### Search for the strain along [11-20] under uniaxial stress that gives MgZnO2 (P3m1) the wanted volume per atom

Calculations with rigid-ion Morse (LAMMPS) were used to establish which strain along [11-20] under uniaxial stress brings the volume per atom of MgZnO2 (P3m1) to 11.811 Å³, with a tolerance of 0.005 Å³. Only the settings -3, -1.5, 0, +1.5 and +3 % were accessible in the calculations.

A value of 11.765 Å³ is obtained in the first run, at -3 %.

Given that stretching a crystal usually gives it more volume, and that the value so far is too low, the next setting is -1.5 %. It gives 11.810 Å³. With this value inside the tolerance, the search is complete.